Locating a wanted longitudinal speed of sound among crystals of space group R3

Which of 11 crystals of space group R3 has a longitudinal speed of sound of 5.6 km/s, within 0.2 km/s? The longitudinal speed of sound is calculated with SevenNet-l3i5 in SevenNet, one candidate at a time.

The table below collects the volume per atom of the candidates, as found in earlier calculations.

```
candidate   volume per atom (Å³)
MgZnSn2O6                 11.834
Y2ScAlO6                  12.435
HfZn2SiO6                 10.537
MgZnGe2O6                 10.224
Al2GaInSe6                22.909
YTi3O6                    11.550
LaLuAl2O6                 10.783
ScAlGaInO6                10.908
TiAl3O6                    9.280
MgZnSi2O6                  9.187
GeSb2O6                   13.899
```

Since earlier results for crystals of space group R3 show that those with a larger volume per atom mostly have a lower longitudinal speed of sound, the volume per atom of each candidate offered a guide to where its longitudinal speed of sound would lie.

For the first candidate, MgZnSi2O6, the calculated longitudinal speed of sound is 8.4 km/s.

With the value too high, a candidate with a larger volume per atom follows. GeSb2O6, whose volume per atom is 13.899 Å³, gives 4.3 km/s.

According to a straight line through the last two results, a volume per atom of about 12.405 Å³ should meet the target. The closest of the remaining crystals is Y2ScAlO6, with 12.435 Å³, which gives 7.3 km/s.

The search stops without a match. Based on the values obtained so far, a suitable crystal would need a volume per atom from 12.435 Å³ to 13.899 Å³, and no remaining candidate has one in that range. Of the crystals computed, GeSb2O6 came nearest, with 4.3 km/s.